In this example we search 11 films that contain oxygen for an electron affinity of 2.018 eV, allowing 0.200 eV, and we calculate the electron affinity of one candidate at a time with MS2 in VASP. The crystal structures used here had been relaxed beforehand with r2SCAN.

Before starting, we list the band gap of each candidate, which is known from earlier calculations.

```
candidate        crystal structure    film  band gap (eV)
TaVO5(001)                  P2_1/m  12.4 Å          0.750
NaNO2(010)                    Imm2  13.5 Å          2.387
KAlMo2O8(10-10)              P-3m1   9.7 Å          0.666
MgO(110)               zinc blende  21.2 Å          3.215
Ca2PbO4(010)                  Pbam   4.9 Å          2.037
YAsO4(110)                I4_1/amd   5.0 Å          4.031
Ta2O5(001)                    C2/c   8.0 Å          3.195
SnO2(0001)                  P3_221  10.4 Å          2.067
Y2O3(0001)                   P-3m1  11.6 Å          4.398
MgSb2O6(100)              P4_2/mnm   9.5 Å          2.167
GeSnO4(001)                 I4_1/a  10.7 Å          1.661
```

For films that contain oxygen, earlier results suggest that the band gap and the electron affinity tend to move in opposite directions: a larger band gap mostly comes with a smaller electron affinity. This helps us choose among the candidates. The first candidate is MgSb2O6(100), and the calculation gives an electron affinity of 6.266 eV. Since the result is too high, Y2O3(0001) comes next. Its band gap of 4.398 eV is larger. The calculation gives 2.025 eV. The result lies close enough to the target of 2.018 eV, and this crystal is therefore the one sought.